This record addresses the following question: which of 9 crystals that contain magnesium has a band gap of 2.749 eV, within 0.100 eV? The band gap is calculated for one candidate at a time with revPBE in GPAW 26.7.0. Prior to these calculations, all structures had been relaxed using PBEsol.

For every candidate, the mean atomic mass is available in advance, as shown here.

\begin{tabular}{lr}
\hline
candidate & mean atomic mass (u) \\
\hline
Mg2ZnS3 (P-3m1) & 35.0 \\
MgZrAl2O6 (P4/mmm) & 26.5 \\
MgSiP2 (R-3m) & 28.6 \\
MgSc2Ga2 (P4/mbm) & 50.7 \\
Mg3ZnO4 (P4/mmm) & 25.3 \\
Mg2Mn3AlTe8 (R-3m) & 90.1 \\
MgZnSi2O6 (Cm) & 24.2 \\
MgZn2O3 (P3m1) & 33.8 \\
MgZnHgS3 (P3m1) & 64.4 \\
\hline
\end{tabular}

Earlier results for crystals that contain magnesium show that those with a higher mean atomic mass mostly have a smaller band gap. This guides the choice of the next candidate.

Calculated first, MgZrAl2O6 has a band gap of 2.012 eV. This result is too low. A crystal with a lower mean atomic mass is therefore next. This is MgZnSi2O6, with a mean atomic mass of 24.2 u. It gives 3.640 eV. As the result exceeds the target, the next candidate should have a higher mean atomic mass. Mg3ZnO4, with 25.3 u, yields 2.717 eV. This value lies within the tolerance, which identifies the crystal sought. The search stops after three runs.